The aim is to identify, among 10 crystals of three elements, a crystal whose volume per atom is 7.76 Å³ to within 0.70 Å³. Candidates are calculated one after another with PBE using VASP 6.6.1. The following table gives the known mean atomic mass for all candidates.

```json
[
  {"candidate": "B4PN3", "structure": "P-43m", "mean atomic mass (u)": 14.5},
  {"candidate": "SnPbSe2", "structure": "P4/nmm", "mean atomic mass (u)": 121.0},
  {"candidate": "Li2Cu3F6", "structure": "C2/m", "mean atomic mass (u)": 29.0},
  {"candidate": "TaCdSb2", "structure": "P3m1", "mean atomic mass (u)": 134.2},
  {"candidate": "Zr4Co13C4", "structure": "Cmmm", "mean atomic mass (u)": 56.1},
  {"candidate": "ZrHf2Se6", "structure": "Immm", "mean atomic mass (u)": 102.4},
  {"candidate": "Ni2PdPt", "structure": "P4mm", "mean atomic mass (u)": 104.7},
  {"candidate": "NbW2O8", "structure": "Amm2", "mean atomic mass (u)": 53.5},
  {"candidate": "Si3Ge2C3", "structure": "P3m1", "mean atomic mass (u)": 33.2},
  {"candidate": "NiPd6Rh21", "structure": "P4mm", "mean atomic mass (u)": 102.1}
]
```

Earlier results for crystals of three elements show that those with a higher mean atomic mass mostly have a larger volume per atom. This guides the choice of the next candidate. The first calculation, for TaCdSb2, yields 31.09 Å³. The value is above the target. Next comes a crystal with a lower mean atomic mass: B4PN3, at 14.5 u. Its result is 7.40 Å³. The result is close enough to 7.76 Å³, so this is the crystal that was looked for. The search took two runs.